Search over biaxial strain in the (001) plane for a target maximum atomic spin moment of CaMnBiAs (I4/mmm)

Task: find the biaxial strain in the (001) plane at which CaMnBiAs (I4/mmm) has a maximum atomic spin moment of 3.571 μB ± 0.005 μB, using PBE in the unnamed code. Only 0, +1.5, +3 and +4.5 % are available as settings for the runs.

The first run, at 0 %, gives 3.478 μB. The first run used an end setting of the range and its result was too low, so only settings on one side remain. The next is +1.5 %, which gives 3.514 μB. A straight line through the last two results points to roughly +3.9 %. We take +4.5 %, the nearest setting available, and get 3.572 μB. The result is close enough to 3.571 μB, and the search ends here.